**Which of the crystals of the NiAs type has the wanted volume per atom**

Of 11 crystals of the NiAs type, I want the one whose volume per atom is 14.571 Å³, within 0.500 Å³. Calculations with HISS in the unnamed code are done for one candidate at a time.

Each candidate's mean atomic mass is already available and appears in the table below.

| candidate | mean atomic mass (u) |
|---|---|
| TiGe | 60 |
| AuSn | 158 |
| TiS | 40 |
| NbS | 62 |
| TaN | 97 |
| BeSe | 44 |
| NiTe | 93 |
| NbSe | 86 |
| TiSn | 83 |
| NbN | 53 |
| NbTe | 110 |

The choice is guided by earlier results for crystals of the NiAs type. In these, crystals with a higher mean atomic mass mostly also have a larger volume per atom.

1. The calculation for TiGe, the first candidate, gives 17.599 Å³.
2. Since the value is too high, a lower mean atomic mass is needed. TiS has 40 u and gives 14.285 Å³.

That matches the target of 14.571 Å³, and the search stops after two runs.